Which of the crystals of space group P3m1 has the wanted maximum zone-centre phonon frequency without LO shift

This search goes through 13 crystals of space group P3m1 to find one with a maximum zone-centre phonon frequency without LO shift of 252.3 cm⁻¹ within 10.0 cm⁻¹. Candidates are calculated one by one using PBE in GPAW. We start from the volume per atom of each candidate, which earlier calculations provide. The table shows the values.

```
candidate   volume per atom (Å³)
InBSbAs                   23.519
Cd2HgTe2S                 32.651
Al2InSb2As                29.741
CdHg2Te2S                 32.969
K2Pb2SbP                  35.808
Al3CuPt                   15.847
Hg4TeSeS2                 30.343
ZnPb2S3                   29.398
TiTaC                     13.531
Zn2CdHgS4                 23.198
HgZnTe2                   33.002
BeCd2Te2Se                29.157
In2CS                     21.442
```

For crystals of space group P3m1, earlier results suggest that the volume per atom and the maximum zone-centre phonon frequency without LO shift move in opposite directions: a larger volume per atom mostly means a lower maximum zone-centre phonon frequency without LO shift. The choice of candidate follows this rule.

First we calculate InBSbAs and get 561.9 cm⁻¹. We are above the target. The next crystal, K2Pb2SbP, has a larger volume per atom (35.808 Å³) and gives 227.6 cm⁻¹. Fitting a straight line to the last two results gives a volume per atom of about 34.900 Å³. The best match left is HgZnTe2 (33.002 Å³), which comes out at 159.7 cm⁻¹. The result for HgZnTe2 breaks the rule of thumb, a reminder that the volume per atom is not the only factor. The search continues. Since the result is too low, the next candidate should have a smaller volume per atom. We take BeCd2Te2Se (29.157 Å³) and get 495.7 cm⁻¹. A linear estimate from the last two results points to a volume per atom of roughly 31.942 Å³. The closest candidate left is Cd2HgTe2S, at 32.651 Å³, which gives 245.2 cm⁻¹. That matches the target within the tolerance, and the search ends with this crystal.